Using PBEsol in VASP, we vary the pressure for Ga3In2As4P (R3m) until its volume per atom comes to 22.47 Å³, within 0.09 Å³. Runs are possible only at the following settings: 0, 2, 4 and 6 GPa.

Our first run is at 0 GPa. It yields 24.32 Å³. So far the result is too high, and pressure lowers the volume per atom. That points to 2 GPa as the next setting. It gives 23.63 Å³.

A straight line through the last two runs reaches the target at about 5.4 GPa. The nearest available setting is 6 GPa, which gives 22.50 Å³. This is within the tolerance, so the search ends here.